This section locates the strain along [010] under uniaxial stress at which the calculated minimum direct gap of Al2Ga4As3P3 (Cm) equals 0.816 eV, within 0.020 eV. All runs use PBE in VASP. Runs can be carried out only at 0, +1, +2 and +3 %, with no intermediate settings.

We start at 0 % and obtain 0.976 eV. The opening run at the edge of the range produced a value that is too high. With one side excluded, the search continues at +1 %, which yields 0.925 eV. A linear estimate from the last two points places the target near +3.1 %. We run the closest setting, +3 %, and obtain 0.765 eV. The last two results, joined by a straight line, meet the target at roughly +2.4 %. At +2 %, the nearest setting, the calculation yields 0.845 eV. Neither +2 % nor +3 %, which are neighbours in the set of available settings, reaches the target of 0.816 eV within the tolerance, although their results lie on opposite sides of it. +2 % gives the closest value, 0.845 eV. A linear estimate places the target at roughly +2.4 %.